# The biaxial strain in the (001) plane at which BaMoP2O8 (C2/m) reaches a target volume per atom

We look for the biaxial strain in the (001) plane at which the volume per atom of BaMoP2O8 (C2/m) reaches 14.765 Å³ within 0.020 Å³, and answer this with PET-OMat-S calculations in UPET 0.3.1. Only the settings -0.8, 0, +0.8 and +1.6 % are open to calculation.

The first run, at +1.6 %, gives 15.222 Å³. The current result is too high. It is known that stretching a crystal usually gives it more volume. The search accordingly steps to +0.8 %, where the value becomes 15.072 Å³. From a linear estimate through the last two runs, the target lies at about −0.84 %. The closest setting we can use is −0.8 %, which gives 14.772 Å³. This lies within the tolerance of the target, so the search ends.